Calculations with PBEsol in VASP are carried out at several settings of biaxial strain in the (001) plane in order to determine where the in-plane stress of Si3GeO8 (C2) reaches 0.37 GPa, within 0.08 GPa. Calculations are available only at the following settings: -1.6, -0.8, +0.8 and +1.6 %.

Starting at -0.8 %, the value obtained is -0.41 GPa. With the value too low, the relation that more stretching needs more tensile stress determines the side on which to continue. The run at +0.8 % returns 0.39 GPa. As this lies within the tolerance, the search terminates here.